We look for the biaxial strain in the (001) plane that gives Ga4Sb2AsP (Cm) an in-plane stress of −0.96 GPa, to within 0.20 GPa. Each run is a PW91 calculation in VASP. Only a limited set of settings is available. It consists of -1.6, -0.8, +0.8 and +1.6 %.

At +1.6 %, the first run gives 1.63 GPa.

Here the result is too high. It is known that more stretching needs more tensile stress. Following this, we try −0.8 %. It yields −0.88 GPa.

It meets the tolerance. In total the search took two runs.